Pressure required for a target maximum zone-centre phonon frequency without LO shift in HfO2 (P4_2/nmc)

This section finds, by PBE calculations in VASP 6.6.1, the pressure at which the maximum zone-centre phonon frequency without LO shift of HfO2 (P4_2/nmc) comes within 3 cm⁻¹ of 676 cm⁻¹. Calculations are available only at 0, 5, 10, 15 and 20 GPa.

Run 1: 0 GPa, result 659 cm⁻¹.

Run 1 was placed at a boundary setting and returned a value below the target. All remaining candidates lie on one side of it. The next run, at 5 GPa, returned 674 cm⁻¹. This is within the tolerance of the target, and the search ends.